To find the pressure that brings the maximum zone-centre phonon frequency without LO shift of CuO (rock salt) to 393 cm⁻¹ (within 3 cm⁻¹), a series of PBE calculations was run in VASP 6.6.1. Runs are available only at 0, 4, 8, 12 and 16 GPa.

At 4 GPa, the starting point, the result is 367 cm⁻¹. Too low. With only one point the direction is unclear, so 8 GPa was tried next, giving 384 cm⁻¹. Continuing in the same direction to 16 GPa yields 415 cm⁻¹. On a linear estimate the target lies at about 10.3 GPa. Running at the nearest available setting, 12 GPa, yields 400 cm⁻¹. For the neighbouring settings 8 GPa and 12 GPa, the results sit on either side of 393 cm⁻¹, but neither lies within tolerance. The search closes here without a match. Nearest is 12 GPa at 400 cm⁻¹, and linear interpolation suggests about 10.2 GPa.